For WO3 (ReO3 type), the volume per atom should be 14.9 Å³, within 0.1 Å³. Which biaxial strain in the (001) plane gives this? PET-OMat-S calculations in UPET are used to find out. The choice of setting is limited to 0, +1, +2 and +3 %.

We begin at 0 % and get 14.3 Å³. At this point the value is too low. The next setting follows from a known fact: stretching a crystal usually gives it more volume. So we take +2 %. This gives 14.9 Å³. This is within the tolerance. The search ends.